Among 13 crystals that contain arsenic, we seek one whose minimum optical phonon frequency is 130 cm⁻¹, within 4 cm⁻¹. Calculations with PBEsol in GPAW check the candidates one at a time.

For each candidate, the bulk modulus comes from earlier calculations. They are listed here.

| candidate | bulk modulus (GPa) |
|---|---|
| NbFeAs (half-Heusler) | 207 |
| Cd2AsCl (P3m1) | 33 |
| Al4Sb2AsP (P3m1) | 64 |
| Al2InSbAs2 (I-4m2) | 60 |
| Ga2CdPbAs4 (I-42m) | 59 |
| RuAs2 (Pnnm) | 169 |
| Al3Ga3SbAs5 (P3m1) | 67 |
| RbZrFeAs2 (I-4m2) | 33 |
| Al3AsP2 (Imm2) | 82 |
| CdPbAs2 (I-42d) | 50 |
| ZnSnAsP (I2_12_12_1) | 67 |
| In6SbAs5 (Cm) | 54 |
| Al4AsP3 (Cm) | 84 |

Earlier results for crystals that contain arsenic show a pattern. Those with a higher bulk modulus mostly have a higher minimum optical phonon frequency. This guides the choice of the next candidate.

First up is Cd2AsCl, with a minimum optical phonon frequency of 27 cm⁻¹. To bring the value up, we need a higher bulk modulus. Al4AsP3 has 84 GPa and gives 86 cm⁻¹. That is too low. So the next crystal should have a higher bulk modulus. We pick RuAs2, with 169 GPa. It gives 129 cm⁻¹. This crystal is the one that was sought, and the search stops.